The task was to find the biaxial strain in the plane normal to [111] at which the band gap of MgO (rock salt) reached 4.04 eV, within 0.01 eV. This was answered with calculations using PBEsol in the unnamed plane-wave code. Runs were limited to -1.03, 0, +0.76, +2.47 and +2.61 %, and the answer was sought among these settings only.

We started at 0 %, which gave 4.62 eV. The value was above the target. Since a single run gave no direction, we tried +0.76 % next, which gave 4.45 eV. Drawing a straight line through the last two results gave about +2.59 % for the target. The run at +2.61 %, the nearest possible setting, gave 4.04 eV. This was within the tolerance, and the search ended there.